**Searching crystals of four elements for the desired volume per atom**

This section follows a search through 12 crystals of four elements for a volume per atom of 34.1 Å³, with a tolerance of 0.5 Å³, where each candidate was calculated in turn with PBEsol in VASP. The mean atomic mass, already known for each candidate, is listed in the following table.

```
candidate,mean atomic mass (u)
SiGeSn2S8 (Cmm2),49.55
ZnBe3Se2S2 (R3m),39.31
CuH2SO5 (P-1),19.74
Ca3Ti2SnO9 (Cmmm),31.91
MgZnCd2S4 (I-4),55.34
Cs2TeBr3Cl3 (Fmm2),82.16
Zr2TiNb2N5 (R-3m),48.62
YNi2SiB2 (I4/mmm),42.67
Cd2AgBiO4 (Pmc2_1),75.71
GaBSbN3 (Cm),40.72
TiCo6Si3Ge3 (P3m1),54.12
AlGaSbAs (C2/m),73.35
```

Earlier results for crystals of four elements show that those with a higher mean atomic mass mostly have a larger volume per atom, and this guided the choice of candidates.

1. The first candidate is YNi2SiB2, whose volume per atom comes out as 12.6 Å³.
2. As the result falls short of the target, Cd2AgBiO4, with a higher mean atomic mass of 75.71 u, is calculated next and gives 16.1 Å³.
3. Since the result lies below the target, the next candidate has a higher mean atomic mass. It is Cs2TeBr3Cl3, at 82.16 u, and it gives 33.8 Å³.

This is the crystal the search was looking for, so no further candidates were examined.